This section follows a search for the thickness of a film with (100) faces that brings the band gap of MgZn4O5 (I-4) to 1.595 eV, with a tolerance of 0.004 eV, based on r2SCAN runs in the unnamed code. The calculations start from structures that had already been relaxed with PBEsol. Runs are available at 3.6, 7.2, 10.8 and 14.4 Å and at no other settings, which means the setting in question can only be one of these.

Starting at 14.4 Å, the calculation gives 1.589 eV.

The first run sat at one end of the available settings, and its value came out too low. That left settings on one side only, so the search moved to 10.8 Å, which gave 1.598 eV.

This lies within the tolerance, so the search ends here after two runs.